A crystal with a maximum zone-centre phonon frequency without LO shift of 342.3 cm⁻¹, to within 30.0 cm⁻¹, is to be found among 14 crystals of space group Cmmm that contain sulfur. Each candidate is calculated in turn with PET-OMat-S in UPET 0.3.1. Earlier calculations provide the bulk modulus of every candidate. The values are shown below.

| candidate | bulk modulus (GPa) |
|---|---|
| TiRuS4 | 94 |
| MoSnS4 | 76 |
| Cd3SnS4 | 63 |
| W2TeS6O3 | 72 |
| TiNbS4 | 86 |
| Pb4TeSeS2 | 47 |
| ReW2S6O3 | 92 |
| MoS2O9 | 152 |
| RuSiS4 | 104 |
| Ge4SeS3 | 60 |
| Ge3SnS4 | 66 |
| W2SO9 | 160 |
| Mg3PbSe2S2 | 60 |
| VSnS4 | 77 |

Among crystals of space group Cmmm that contain sulfur, a higher bulk modulus has mostly been found together with a higher maximum zone-centre phonon frequency without LO shift in earlier results, and the selection was guided accordingly.

For the first candidate, Cd3SnS4, a value of 235.5 cm⁻¹ is found. Since the value is too low, a candidate with a higher bulk modulus is chosen. VSnS4 (77 GPa) gives 356.5 cm⁻¹. VSnS4 gives 356.5 cm⁻¹ and thus meets the target of 342.3 cm⁻¹, after two runs in total.